**Transverse strain of TiMoCN (P3m1) as a function of strain along [0001] under uniaxial stress**

Task: find the strain along [0001] under uniaxial stress that brings the transverse strain of TiMoCN (P3m1) to 0.186 % (tolerance 0.040 %). Method: PBE, program: Quantum ESPRESSO. The calculations are restricted to the settings -1, -0.5, +0.5 and +1 %.

At -1 %, the first run yields 0.390 %. With the value too high, the next setting is chosen on the side indicated by physics: a crystal that is stretched in one direction usually shrinks across it. This gives -0.5 %, with the result 0.194 %. The tolerance is met, so no further run is needed.